Step by step: screening films that contain copper for their surface energy

Which of 8 films that contain copper has a surface energy of 1.42 J/m², within 0.03 J/m²? We calculate the surface energy with PET-OMAD-S+D3(BJ) in UPET, one candidate at a time. Before we start, it helps to look at the mean nearest-neighbour distance of each candidate, which is known from earlier calculations.

| candidate | crystal structure | film | mean nearest-neighbour distance (Å) |
|---|---|---|---|
| CuScO2(11-20) | R-3m | 9.6 Å | 1.8572 |
| Cu2O(111) | Pn-3m | 9.8 Å | 1.8163 |
| CuInS2(110) | I-42d | 3.9 Å | 2.2826 |
| GaCuTeS(11-20) | R3m | 7.9 Å | 2.3007 |
| TiCu4S4(001) | I-42m | 5.2 Å | 2.1813 |
| CuCl(110) | zinc blende | 5.6 Å | 2.2368 |
| GaCuSe2(110) | I-42d | 11.9 Å | 2.3478 |
| InCuO2(10-10) | R-3m | 3.8 Å | 1.9049 |

When we look at earlier results for films that contain copper, a larger mean nearest-neighbour distance tends to go with a lower surface energy. That gives us a sensible way to choose.

To begin, we take TiCu4S4(001), which gives 0.88 J/m². Too low. The next candidate should have a smaller mean nearest-neighbour distance, so we take InCuO2(10-10), at 1.9049 Å, and get 1.43 J/m². This is within the tolerance of the target, so this crystal is the one we were looking for.